**On the strain along [1-100] under uniaxial stress required for a given transverse strain of LaNi3 (R-3m)**

The aim is to find the strain along [1-100] under uniaxial stress at which the transverse strain of LaNi3 (R-3m) equals −0.391 %, within a tolerance of 0.070 %. The calculations use PET-OMat-S in UPET 0.3.1. The set of settings at which calculations were possible is limited to -2, -1, +1 and +2 %.

A first run is made at +2 %, giving −0.673 %. Given that the present result is too low, and given that a crystal that is stretched in one direction usually shrinks across it, the appropriate next setting is +1 %. It gives −0.346 %.

Since this agrees with the target of −0.391 % to within the tolerance, the search concludes after two runs. The runs, when interpolated, suggest that the value would equal −0.391 % exactly at about +1.14 %.